This study searches 9 crystals that contain lanthanum for a volume per atom of 14.013 Å³ within 0.400 Å³. Each candidate is evaluated in turn with PBEsol as implemented in the unnamed code.

The candidates and their known values of the mean atomic mass are given in the following table.

```
candidate,structure,mean atomic mass (u)
KLaMoO4,P4/nmm,48
LaScO3,Pnma,46
La3Sb2S,P-3m1,115
LaTaSiGeO8,I-4m2,46
LaNi2Ge2,I4/mmm,80
LaNbS4,C2/c,60
LaY3O6,P3m1,50
LaTaSi2O8,I-4m2,42
LaZrNO2,Pmma,55
```

In the case of crystals that contain lanthanum, earlier work shows that a higher mean atomic mass is largely associated with a larger volume per atom, and the search is steered accordingly.

We begin with LaTaSi2O8, for which the volume per atom is 11.741 Å³.

With the value too low, a higher mean atomic mass is sought, and LaY3O6 (50 u) is selected. It returns 13.935 Å³.

The result agrees with 14.013 Å³ within the tolerance, so this crystal is the one sought.